Among 12 crystals of space group C2, the aim is to find one whose effective hole mass equals 1.754 mₑ to within 0.100 mₑ. Candidates are calculated one after another with PBE in CP2K. Earlier calculations provide the band gap for all candidates. These values are collected below.

| candidate | band gap (eV) |
|---|---|
| Li2TaNbO6 | 3.8 |
| AlInCu2W4O16 | 0.9 |
| Si11C | 0.4 |
| MgZn2Cd3O6 | 0.3 |
| Zr2HfTiSi4O16 | 2.4 |
| Zr2TeS3 | 1.2 |
| SiSn2CO8 | 2.4 |
| Na6TeSCl2 | 2.1 |
| LuScTa2O8 | 3.8 |
| Nb2ZnCdS7 | 0.8 |
| LaYTaNbO8 | 3.6 |
| Si3Pb2C5 | 1.7 |

The choice of candidates is guided by earlier results for crystals of space group C2, in which a larger band gap mostly coincides with a larger effective hole mass. The search starts with Zr2TeS3, whose effective hole mass comes out as 1.204 mₑ. This result is too low, so the next candidate has a larger band gap: Si3Pb2C5, with 1.7 eV. It gives 0.605 mₑ. With Si3Pb2C5, the result moved away from the target. The band gap is therefore not all that counts, and further candidates are needed. Because the result is too low, Zr2HfTiSi4O16 is calculated next. Its band gap of 2.4 eV is larger, and it yields 1.564 mₑ. The result lies below the target. The search therefore moves to LaYTaNbO8, whose band gap is larger at 3.6 eV, and obtains 1.767 mₑ. This is the crystal that was looked for, and the search ends.